**The Debye temperature of crystals of space group R3m and the selection of a candidate**

The search covered 11 crystals of space group R3m, and the aim was a Debye temperature of 442.8 K, within 10.0 K. The Debye temperature was obtained for each candidate in turn with MACE-MPA-0 in MACE. Values of the mean nearest-neighbour distance, known for each candidate from earlier work, are given in the table below.

| candidate | mean nearest-neighbour distance (Å) |
|---|---|
| Ga8As4P3N | 2.294 |
| NbCrSiC | 2.194 |
| ZrHfCO | 2.270 |
| Ti2Si3C5 | 1.945 |
| LuTlSeS | 2.870 |
| SrLi3AuSb2 | 2.839 |
| Zr4NiPt3Ge4 | 2.614 |
| HfTi2Ta2N5 | 2.172 |
| HfTaSiC | 2.346 |
| InBSbAs | 2.275 |
| HfNbSiC | 2.359 |

Earlier results for crystals of space group R3m had shown that those with a larger mean nearest-neighbour distance mostly had a lower Debye temperature, and this guided the choice.

The search began with Ti2Si3C5, which gave 710.0 K. The value lay above the target. The next candidate therefore had a larger mean nearest-neighbour distance: HfNbSiC, with 2.359 Å, which gave 373.4 K. A straight line through the last two results put the target at a mean nearest-neighbour distance of about 2.274 Å. Of the candidates left, InBSbAs came nearest, at 2.275 Å, and it gave 223.7 K. The result for InBSbAs moved away from the target, against the rule of thumb, so the mean nearest-neighbour distance was not all that counted. The search went on. Since the result was too low, the search moved to HfTi2Ta2N5, a crystal with a smaller mean nearest-neighbour distance of 2.172 Å. Its value was 442.1 K. It was thus the crystal that had been looked for, with a result matching the target of 442.8 K.